**A target band gap among crystals of three elements**

The question is which of 8 crystals of three elements has a band gap of 2.91 eV, within 0.10 eV. The band gap is calculated with PBE+D2 in ABINIT 10.8.3, one candidate at a time. The structures used here come from an earlier relaxation with PBEsol. Below is the mean atomic mass of each candidate, known before the search.

```
candidate,structure,mean atomic mass (u)
GaAlSb2,R3m,85.1
AlBAs2,R3m,46.9
Si2GeN4,Imma,26.4
AlGaO3,Cm,28.9
LiNbO3,R-3c,29.6
Al2BN3,P3m1,17.8
Ga2SeS2,Cc,56.5
AlBP2,R3m,24.9
```

For crystals of three elements, earlier data link mean atomic mass and band gap in opposite directions. A higher mean atomic mass mostly comes with a smaller band gap. The search follows this link.

Candidate one is AlBAs2. Its calculated band gap is 0.43 eV. The last result is too low. A lower mean atomic mass should help, so AlBP2 (24.9 u) is calculated. It gives 0.45 eV. This is too low. So a crystal with a lower mean atomic mass is next: Al2BN3, with 17.8 u. It gives 3.11 eV. The search stops with no crystal found. To fit, a crystal would need a mean atomic mass of at least 17.8 u and at most 24.9 u. This follows from the results of three runs and from the rule used to pick candidates. No remaining candidate has such a mean atomic mass. The nearest value came from Al2BN3, which has 3.11 eV.